For Zn4CdS5 (I-4m2), the biaxial strain in the (110) plane is sought at which its minimum direct gap comes to 1.862 eV, within 0.020 eV, by means of PBE calculations performed with SIESTA. Calculations are available only at 0, +1, +2 and +3 %, so the answer can be given only in terms of these settings.

A first calculation at +3 % gives a value of 1.656 eV. The opening run used a setting at the limit of the range, and its value turned out to be too low. This left only one side of the range open, so the search moved on to +2 %, where the value was 1.733 eV. Drawing a straight line through the two most recent runs places the target at roughly +0.3 %, so the next run is made at the nearest available setting, 0 %, and gives 1.901 eV. With the target lying between the values found at 0 % and +2 %, the search continues at +1 %, between these two settings, where the result is 1.815 eV. Since the target of 1.862 eV falls between the results at 0 % and +1 %, two adjacent settings, and neither is within the tolerance, the search concludes without a match. The nearer of the two is 0 %, which gave 1.901 eV, and a linear interpolation suggests that the target would be reached near +0.5 %.